We search for the share of Nb replaced by Ta that gives LiNbGeO5 (Pnma) a lattice parameter a of 7.7341 Å within 0.0090 Å. The lattice parameter a is calculated with SevenNet-l3i5 in SevenNet 0.13.0. Only the settings 0, 25, 50, 75 and 100 % are available for calculation.

Run 1 is at 75 % and gives 7.7765 Å. The result is above the target. A second run at 100 % is needed to find the direction. It gives 7.7321 Å. This is within the tolerance. The search is complete. Exactly 7.7341 Å corresponds to about 98.9 % when interpolated between the runs.